Here the question is which of 11 crystals of two elements reaches a mean nearest-neighbour distance of 1.643 Å, within 0.060 Å. We answer it by calculating one candidate after another with PBE+D3(BJ)+SOC in VASP. Each candidate's mean atomic mass is known in advance, as the following table shows.

| candidate | structure | mean atomic mass (u) |
|---|---|---|
| AgI | rock salt | 117.39 |
| HgPb | WC type | 203.89 |
| MgPb | WC type | 115.75 |
| CdTe | zinc blende | 120.00 |
| CdPb | WC type | 159.81 |
| CuSn | NiAs type | 91.13 |
| InSb | zinc blende | 118.29 |
| SiC3 | P-6m2 | 16.03 |
| ZnPb | WC type | 136.29 |
| GeC3 | P-6m2 | 27.17 |
| SnC3 | P-6m2 | 38.69 |

The choice follows a trend from earlier results for crystals of two elements: those with a higher mean atomic mass mostly have a larger mean nearest-neighbour distance. First in line is CuSn, with a calculated mean nearest-neighbour distance of 2.594 Å. Too high, so we pick a crystal with a lower mean atomic mass. The choice is SiC3, at 16.03 u, which gives 1.633 Å. This crystal fits the target of 1.643 Å, and the search concludes after two runs in total.